Matching a wanted maximum gap near the Fermi level within a set of point defects in crystals that contain gallium

We look for a maximum gap near the Fermi level of 1.7 eV, within 0.1 eV, among 10 point defects in crystals that contain gallium. Each candidate is calculated separately. The method is r2SCAN, the unnamed program.

The table shows the distance to the site's neighbours for each candidate. These values come from earlier calculations.

| candidate | crystal structure | defect | mean distance to neighbours (Å) |
|---|---|---|---|
| Ga2HgSe4 | I-4 | Br-doped, cell of 35 atoms | 2.772 |
| Al5GaAs6 | Pmm2 | Ge-doped, cell of 48 atoms | 2.440 |
| Ga2O3 | C2/m | F-doped, cell of 30 atoms | 2.092 |
| GaAs | wurtzite | In-doped, cell of 36 atoms | 2.596 |
| GaAlN2 | Cm | Zn-doped, cell of 36 atoms | 1.999 |
| Sc3Ga2InN6 | Cm | C-doped, cell of 24 atoms | 2.239 |
| GaN | zinc blende | P-doped, cell of 54 atoms | 2.188 |
| Lu3GaO6 | R-3 | Cd-doped, cell of 40 atoms | 2.198 |
| GaIn3O6 | R3 | Zr-doped, cell of 40 atoms | 2.126 |
| Ga2AsP | Pmn2_1 | C-doped, cell of 32 atoms | 2.025 |

Earlier results for point defects in crystals that contain gallium show a pattern. Those with a larger distance to the site's neighbours mostly have a smaller maximum gap near the Fermi level. We use this to choose the next candidate.

First we calculate In-doped GaAs. Its maximum gap near the Fermi level is 0.9 eV. The result is too low. A crystal with a smaller distance to the site's neighbours should help. We choose Ge-doped Al5GaAs6, at 2.440 Å, and get 1.5 eV. The value is below the target. Next comes C-doped Sc3Ga2InN6, whose distance to the site's neighbours is smaller at 2.239 Å. The result is 1.4 eV. This goes against our guide. The result for C-doped Sc3Ga2InN6 is further from the target. Clearly the distance to the site's neighbours does not decide everything. The search goes on. Being below the target, the result points to a smaller distance to the site's neighbours. For P-doped GaN (distance to the site's neighbours 2.188 Å), the calculation gave 1.7 eV. It is within the tolerance, so the search ends with this crystal.